Exercise: setting the volume per atom of TaWMo2N4 (P3m1) by changing the strain along [0001] under uniaxial stress

The goal is to find the strain along [0001] under uniaxial stress that brings the volume per atom of TaWMo2N4 (P3m1) to 10.003 Å³, with a tolerance of 0.005 Å³. Each run is a PBEsol calculation in VASP. The settings you can choose from are -1, -0.5, 0, +0.5 and +1 %, and nothing in between can be run.

We start at 0 % and get 10.050 Å³.

The current value is too high. We know that stretching a crystal usually gives it more volume. That points to −1 % as the next setting, and it gives 10.002 Å³.

That meets the target of 10.003 Å³ within the tolerance, and the search ends.

By interpolation, the setting for exactly 10.003 Å³ is about −0.979 %.